**Screening of crystals that contain silicon for effective hole mass**

Which of 10 crystals that contain silicon has an effective hole mass of 2.648 mₑ, within 0.080 mₑ? The effective hole mass is calculated for one candidate at a time with SCAN in VASP 6.6.1. Structural relaxation preceded the calculations and was done with PBEsol. The table lists the band gap of each candidate as obtained in earlier calculations.

| candidate | band gap (eV) |
|---|---|
| Zn2SiSnO6 (R3) | 2.92 |
| Hf5SiN8 (F-43m) | 1.40 |
| SiSn3O8 (Pmm2) | 1.89 |
| Si4Ge (R3m) | 0.76 |
| HfSiCO6 (P1) | 5.26 |
| Si5GeSn2 (P1) | 0.33 |
| Si3GeO8 (C2/m) | 4.58 |
| Si3GeO8 (Pmmm) | 4.65 |
| Hf2SiGeO8 (Pm) | 3.14 |
| Si2GeSnO8 (Pmmm) | 2.95 |

Earlier results for crystals that contain silicon show that those with a larger band gap mostly have a larger effective hole mass, which guides the choice of candidates.

Calculation begins with Si3GeO8 (Pmmm), whose effective hole mass is 1.264 mₑ. To raise the result, HfSiCO6, with a larger band gap of 5.26 eV, is calculated next: 2.696 mₑ. The search ends here, as this crystal fulfils the requirement.